The effective electron mass of crystals of three elements: a search for a wanted value

The task is to find, among 8 crystals of three elements, a crystal with an effective electron mass of 2.329 mₑ, within 0.020 mₑ. We calculate the effective electron mass for one candidate after another, with PBE+U in GPAW 26.7.0. Before these calculations, the structures were relaxed with a different method, PBEsol.

The following table gives the minimum direct gap for each candidate, as obtained in earlier calculations.

| candidate | structure | minimum direct gap (eV) |
|---|---|---|
| K2AgF3 | P-3m1 | 2.13 |
| WSnO5 | Pmc2_1 | 2.34 |
| TiWO5 | Pmc2_1 | 2.20 |
| Cu4SO | P-43m | 1.60 |
| Ta2ZnO6 | P4_2/mnm | 2.92 |
| VGaO4 | Cmmm | 0.77 |
| Cu2SiO3 | Cmc2_1 | 1.95 |
| CaTa2O6 | P4_2/mnm | 2.72 |

The choice is guided by what earlier results show for crystals of three elements. Within this group, a larger minimum direct gap mostly comes with a larger effective electron mass.

We start the search with TiWO5 and obtain 0.909 mₑ. The result is below the target. We therefore choose a candidate with a larger minimum direct gap, namely CaTa2O6 at 2.72 eV, and obtain 2.328 mₑ. With this, the target of 2.329 mₑ is met, and the search among the crystals ends.